Calculations with MACE-MPA-0 in MACE are used to find the share of Ti replaced by Zr at which the lattice parameter c of Ti2AlCu (Cmmm) equals 2.846 Å to within 0.003 Å. Within this work, runs are possible at 0, 6.25, 12.5 and 25 % and at no other settings.

At 6.25 %, the first run yields 2.836 Å. One run does not reveal in which direction a higher value lies, so a second run is made at 0 %. The result is 2.822 Å. From a straight line through the last two points, about 10.7 % should reach the target. Running at the nearest setting, 12.5 %, gives 2.852 Å. No setting reaches the target. The neighbouring settings 6.25 % and 12.5 % give results on either side of 2.846 Å, but neither lies within the tolerance. The closer of the two is 12.5 %, with 2.852 Å. A straight line between the two results reaches the target at about 10.2 %.